Among 9 crystals that contain niobium, we look for a band gap of 3.151 eV, within 0.100 eV, by computing one candidate at a time with B3LYP in the unnamed plane-wave code. All calculations use structures that we first relax with PBEsol.

For every candidate, the mean atomic mass is already known and appears in the table below.

```
candidate          mean atomic mass (u)
LaNb2AgO7 (I-4m2)                 49.51
TaNbN2 (Cm)                       75.47
Nb2AsP (Pc)                       72.93
NbSbS4 (I-4)                      57.15
ScNbS4 (I-4)                      44.35
NbInS4 (I-4)                      55.99
Li2NbBiO6 (R3)                    41.18
NbAsS4 (I-4)                      49.34
TaNbP2 (Cm)                       83.95
```

The choice of candidates follows a trend seen in earlier results for crystals that contain niobium. In these, a higher mean atomic mass usually comes with a smaller band gap. We start with ScNbS4 and obtain a band gap of 2.991 eV. The result lies below the target, which points to Li2NbBiO6 with its lower mean atomic mass of 41.18 u. It yields 3.199 eV. This crystal fulfils the criterion, which concludes the search.